Calculations with MACE 0.3.16 at the MACE-MPA-0 level are used to find the biaxial strain in the (0001) plane at which GeC (P6_3mc) has a mean nearest-neighbour distance of 1.976 Å ± 0.002 Å. Calculations are available only at -2, -1, 0, +1 and +2 %.

Starting value: 1.989 Å at -1 %. The current value is too high. Since stretching a crystal usually moves its atoms apart, the next setting is -2 %, which gives 1.976 Å. This is within the tolerance, and the search ends.